## Finding the biaxial strain in the (0001) plane that gives MgO (wurtzite) a chosen minimum direct gap

The aim here is a minimum direct gap of 3.17 eV for MgO (wurtzite), to within 0.01 eV, by adjusting the biaxial strain in the (0001) plane. Each trial is a calculation with PBE in VASP. Only the following settings can be computed: 0, +0.75, +1.5 and +2.25 %.

The search opens at 0 %, with a result of 3.41 eV. The first run already used a setting at one end of the available range, and its result came out too high. That leaves only settings on one side to try, so the next run uses +0.75 %. It gives 3.32 eV. Following a straight line through the latest two runs leads to roughly +2.00 %. At +2.25 %, the closest setting, the value is 3.17 eV. With 3.17 eV at +2.25 %, the 3.17 eV target is met after three runs.